### Finding the share of Ca replaced by Cd at which CaCN2 (R-3m) reaches a chosen density

The aim here is to find the share of Ca replaced by Cd at which the density of CaCN2 (R-3m) reaches 3.0 g/cm³, within 0.1 g/cm³. This is done with calculations using MACE-MPA-0 in MACE. It should be kept in mind that runs are possible only at 0, 33.3, 66.7 and 100 %.

The search starts at 66.7 %, where the result is 3.8 g/cm³.

The value is above the target. Since a single run does not show the direction, a second run at 33.3 % is needed, and it gives 3.0 g/cm³. This is within the tolerance of the target, so the search ends here.